The aim was to find, among 14 crystals that contain tungsten, a crystal whose density of states near the Fermi level is 0.22 states/eV per atom to within 0.03 states/eV per atom. Each candidate was calculated separately using HISS in the unnamed code. The geometries used here come from an earlier relaxation with r2SCAN.

The candidates and their known mean atomic masses are as follows.

| candidate | structure | mean atomic mass (u) |
|---|---|---|
| Ti3W3Si4 | Amm2 | 81 |
| W2MoSi6 | Fmmm | 70 |
| Ir2W | Cmcm | 189 |
| MgPt2W | P4/mmm | 150 |
| Ti2VWSi4 | Pmm2 | 55 |
| WMo8 | I4/mmm | 106 |
| TaW2Si6 | Fmmm | 80 |
| WMo2 | P4/mmm | 125 |
| NbV2WSi4 | Pmm2 | 61 |
| WMoSi2Ge2 | Cmmm | 80 |
| Ti3W5 | Im-3m | 133 |
| Ta2NbWSi4 | Pmm2 | 94 |
| WSiGe | F222 | 95 |
| Ta3W2 | I4/mmm | 182 |

For crystals that contain tungsten, previous results indicate that the mean atomic mass and the density of states near the Fermi level tend to rise together: where the mean atomic mass is higher, the density of states near the Fermi level is mostly higher as well. This informs the order of candidates.

1. The first candidate is MgPt2W, with a calculated density of states near the Fermi level of 0.41 states/eV per atom.
2. That is too high, so the next candidate should have a lower mean atomic mass: WMo8, at 106 u. It gave 0.38 states/eV per atom.
3. Since the result is above the target, I chose a crystal with a lower mean atomic mass, namely TaW2Si6 (80 u), which gave 0.21 states/eV per atom.

The result agrees with 0.22 states/eV per atom, which identifies this crystal as the one sought.